The aim was to find the biaxial strain in the (110) plane that brings the minimum direct gap of GeO2 (rutile) to 2.1 eV, within 0.1 eV. The calculations used PBEsol in the unnamed plane-wave code. Runs can be performed at -2.25, -1.5, -0.75 and 0 %, and at no other setting.

We started at 0 % and obtained 1.6 eV. At the end of the range, the first run fell short of the target. This leaves only settings on one side as candidates. We therefore turn to −0.75 %. It gives 1.8 eV. The direction was right, but the step too small. We therefore continued to −1.5 % and obtained 1.9 eV. A further step in the same direction, to −2.25 %, gave 2.1 eV. This meets the tolerance. In total, the search required four runs.